Finding the right biaxial strain in the (001) plane for a chosen strain normal to the plane in Mn2FeNi9 (Cmmm)

At which biaxial strain in the (001) plane does the strain normal to the plane of Mn2FeNi9 (Cmmm) reach 1.76 %, give or take 0.20 %? Calculations with MEAM in LAMMPS 22 Jul 2025 can answer that. Results can be obtained for -2, -1, +1 and +2 % and nothing in between.

A first calculation at +1 % yields -1.18 %.
Physics gives a clear hint here, since a crystal that is stretched in a plane usually gets thinner across it. As the value so far is too low, the next step is -2 %, which yields 2.39 %.
With the target caught between -2 % and +1 %, -1 % is the natural next step. It gives 1.19 %.
Neither -2 % nor -1 % works. These neighbouring settings give results on either side of the target of 1.76 %, but both fall outside the tolerance. The best we can do is -1 %, which gives 1.19 %, while a straight line between the two results crosses the target at about -1.5 %.